A step-by-step screen of crystals of space group Pm-3m for a wanted volume per atom

In this example we have 10 crystals of space group Pm-3m and want to find one whose volume per atom is 11.9 Å³, within 1.0 Å³. The volume per atom is calculated for one candidate at a time, using LAK in VASP.

Before calculating anything, we collect the known mean atomic mass of every candidate in a table.

```
candidate  mean atomic mass (u)
Li4Cl3F                      19
Sr3SnO                       80
Cs12BiSb3                   136
Li4IBr3                      49
Ba3SnO                      109
Ta3NbC4                      85
Ba4TeSe3                    114
Mg4SeO3                      28
Sr4Se3S                      77
Ti3AlN                       37
```

Earlier results for crystals of space group Pm-3m show that those with a higher mean atomic mass mostly have a larger volume per atom as well, and we can use this to guide our choice.

We begin with Sr3SnO, whose volume per atom comes out as 28.1 Å³.

This is too high, so we next try a crystal with a lower mean atomic mass: Ti3AlN, whose mean atomic mass is 37 u. It gives 14.3 Å³.

From a linear estimate based on the last two results, the target lies at a mean atomic mass of about 30 u. Among those left, Mg4SeO3 is nearest (28 u) and gives 12.6 Å³.

So this is the crystal we were looking for, with a result close enough to 11.9 Å³. The search took three runs.